At which biaxial strain in its plane does the minimum optical phonon frequency of MoS2 (single layer) reach 285.1 cm⁻¹, within 0.7 cm⁻¹? We answer this with LDA calculations in GPAW. The calculations are limited to a fixed set of settings, namely 0, +1.5, +3 and +4.5 %.

We start at 0 %, which gives 288.9 cm⁻¹.

Next came +1.5 %, which gave 284.9 cm⁻¹. It was chosen because the first run, made at the outermost setting, had produced a value that was too high, leaving only the settings on one side.

This is close enough to the target of 285.1 cm⁻¹, within the tolerance, and the search ends after two runs.

Between the runs, an interpolation suggests that 285.1 cm⁻¹ is reached exactly at about +1.42 %.